**Cs2SnPbBr6 (P4/mmm): the share of Br replaced by Cl needed for a wanted volume per atom**

Using PBEsol in GPAW, I look for the share of Br replaced by Cl at which Cs2SnPbBr6 (P4/mmm) reaches a volume per atom of 38.41 Å³, within 0.30 Å³. Available settings: 0, 16.7, 50, 83.3 and 100 %. Calculations at other settings are not possible.

Starting at 100 %, I get 34.38 Å³. My first run used the setting at one end of the range, and its result came out too low. That leaves only settings on one side, so I ran 50 % next, which gives 36.90 Å³. The linear estimate from the last two runs is about 20 %. I run the closest setting, 16.7 %, and get 38.60 Å³. This meets the target within the tolerance, which ends the search after three runs.